The question was which of 10 crystals that contain cadmium had a formation energy of -0.23 eV/atom, within 0.01 eV/atom. It was answered by PBEsol calculations in VASP, one candidate after another.

The mean atomic mass was available for all candidates before the search and is shown in the following table.

```
candidate             mean atomic mass (u)
MgCd2TeS2 (P3m1)                      73.5
CdPdSi (Fmmm)                         82.3
Cd5Te2SeS2 (R3m)                      96.0
CdAu (Pmma)                          154.7
Cd8TeSe4S3 (P3m1)                     89.9
Na2CdSnTe4 (I-42m)                    98.4
CdSn2TeSe2 (C2/c)                    105.9
Cd6TeSe4S (P3m1)                      95.8
LiCdBi (P4/nmm)                      109.4
ZnCdCu4Sn2S8 (P-42m)                  57.9
```

Among crystals that contain cadmium, a higher mean atomic mass mostly went with a higher formation energy in earlier results, and the search made use of this.

Cd8TeSe4S3 was taken as the first candidate. Its formation energy was -0.55 eV/atom. Since the value was too low, CdAu was calculated next, as its mean atomic mass of 154.7 u was higher. The result was -0.18 eV/atom. Being too high, this pointed to a crystal with a lower mean atomic mass. The choice was LiCdBi, with 109.4 u, and it gave -0.23 eV/atom. The value was within the tolerance, so this crystal was taken as the result of the search.